Which pressure brings the volume per atom of TlPbI2Br (Pmmm) to 39.066 Å³, within 0.200 Å³? r2SCAN calculations in GPAW 26.7.0 are made at several settings to find out. The available settings are limited to 0, 0.5, 1, 1.5 and 2 GPa.

The search starts at 0.5 GPa, which gives 41.792 Å³. It is known that pressure lowers the volume per atom. The value so far being too high, 1.5 GPa was chosen next and gave 39.898 Å³. By a straight line through the two latest values, the target lies at about 1.94 GPa. At 2 GPa, the nearest setting, the result is 39.108 Å³. This lies within the tolerance of the target, so the search ends.